Which of 9 crystals of space group I4_1/amd has a band gap of 1.05 eV, within 0.20 eV? We calculate the band gap one candidate at a time with r2SCAN+D3(BJ) in the unnamed plane-wave code. Earlier calculations give the formation energy of each candidate, listed below.

```
candidate  formation energy (eV/atom)
IrO2                           −0.617
ThGeO4                         −3.045
ThSiO4                         −3.659
HfSiO4                         −3.488
BSbO4                          −1.841
HfSiSe4                        −0.851
TaBO4                          −2.955
ZrGeO4                         −2.815
NbBO4                          −2.821
```

Guiding the search is a trend seen earlier in crystals of space group I4_1/amd, whose members with a higher formation energy mostly show a smaller band gap.

The first candidate is ZrGeO4, with a band gap of 5.16 eV. The value lies above the target. Next is IrO2, whose formation energy of −0.617 eV/atom is higher, and it gives 0.00 eV. A straight line through the last two results puts the target at a formation energy of about −1.064 eV/atom. Of the candidates left, HfSiSe4 comes nearest with −0.851 eV/atom, and it gives 1.15 eV. This crystal is the one sought, so the search ends after three runs.